### Which of the films that contain ruthenium has the wanted density of states near the Fermi level?

The task is to find which of 11 films that contain ruthenium has a density of states near the Fermi level of 0.64 states/eV per atom, within 0.04 states/eV per atom. The density of states near the Fermi level is calculated one candidate at a time with PBEsol in Quantum ESPRESSO 7.5. Earlier calculations give the mean nearest-neighbour distance for every candidate, listed here:

| candidate | crystal structure | film | mean nearest-neighbour distance (Å) |
|---|---|---|---|
| Ba2RuO4(001) | I4/mmm | 13.3 Å | 2.21 |
| ZnRu2Ge(110) | P4/mmm | 4.2 Å | 2.57 |
| RuO2(100) | rutile | 11.2 Å | 1.92 |
| NiPtRu2(010) | Cm | 8.0 Å | 2.51 |
| AlRu2W(110) | Heusler | 8.6 Å | 2.54 |
| Nb2RuWN3(100) | Imm2 | 10.5 Å | 2.07 |
| YMgRu(010) | Cmcm | 13.6 Å | 2.75 |
| Ir3Ru3Se2O10(010) | – | 10 Å, Se at the surface | 1.98 |
| AgRu2Ge3(111) | – | 14 Å, Ag at the surface | 2.44 |
| NiRuSi4(100) | C2/m | 6.2 Å | 2.33 |
| AlCu2Ru2(001) | – | 7 Å, Cu at the surface | 2.56 |

For films that contain ruthenium, earlier results suggest a trend: the mean nearest-neighbour distance and the density of states near the Fermi level tend to rise together, so those with a larger mean nearest-neighbour distance mostly have a higher density of states near the Fermi level. This guides which one to pick.

The first candidate is RuO2(100), and its density of states near the Fermi level comes out at 0.59 states/eV per atom. The result is below the target. I therefore moved to a crystal with a larger mean nearest-neighbour distance, namely Ir3Ru3Se2O10(010) (1.98 Å), which gives 0.67 states/eV per atom. This crystal is the answer, since its result is within the tolerance of the target.